So here's the problem: for HgTe (zinc blende), what share of Te replaced by S gives a mean nearest-neighbour distance of 2.5797 Å, to within 0.0100 Å? We'll work it out with Stillinger-Weber calculations in LAMMPS. Runs exist for 0, 25, 50, 75 and 100 %. Those are the only settings we can pick from.

Starting at 25 %, the result is 2.6520 Å. That's over the target, and a single run doesn't show the direction. So we try 50 %, and that gives 2.6158 Å. If we draw a straight line through the last two runs, it reaches the target at about 75 %. The nearest setting we can use is 75 %, and that gives 2.5789 Å. Since this is within the tolerance of the target value, there is no need for another run.